Biaxial strain in the (0001) plane required for a given volume per atom in MnSbO3 (R3m)

The biaxial strain in the (0001) plane at which MnSbO3 (R3m) attains a volume per atom of 13.061 Å³, within 0.030 Å³, is sought through calculations with MACE-MPA-0 in MACE 0.3.16. Results are available solely for -3, -2, -1 and 0 %.

At 0 % the result is 13.268 Å³. With the current value too high, the search moves to -2 %, because stretching a crystal usually gives it more volume. This setting gives 12.865 Å³. By a straight line through the two latest runs, the target lies at about -1.0 %, so -1 % is next, giving 13.062 Å³. The search ends at -1 %, where the value of 13.062 Å³ meets the target.